This section asks which strain along [110] under uniaxial stress gives Sr2RuSnO6 (I4/m) a volume per atom of 13.171 Å³, within 0.010 Å³, and answers it with PBE calculations in VASP 6.6.1. Calculations can be done at -0.75, 0, +0.75 and +1.5 % and at no other setting.

Starting at +0.75 %, the result is 13.248 Å³. It is known that stretching a crystal usually gives it more volume. With the current value too high, the search continues at 0 %, which yields 13.200 Å³. A straight line through the last two runs reaches the target at about -0.45 %. The nearest setting available is -0.75 %, which gives 13.149 Å³. The neighbouring settings -0.75 % and 0 % give results on either side of 13.171 Å³, but neither lies within the tolerance. The closer of the two is -0.75 %, with 13.149 Å³. A straight line between the two results reaches 13.171 Å³ at about -0.43 %.